Calculations with SevenNet-l3i5 in SevenNet are carried out at several settings of pressure in order to determine where the mean nearest-neighbour distance of TiSi2 (Fddd) reaches 2.5073 Å, within 0.0020 Å. Runs can be carried out at 0, 3, 6 and 9 GPa only.

At 0 GPa, the starting point, the calculation returns 2.5400 Å. The present value is too high. As pressure usually brings the atoms closer together, the appropriate next setting is 3 GPa. The calculation at this setting gives 2.5279 Å.

A straight line through the last two runs reaches the target at about 8.1 GPa. The nearest available setting is 9 GPa, which gives 2.5066 Å. As this lies within the tolerance, the search terminates here.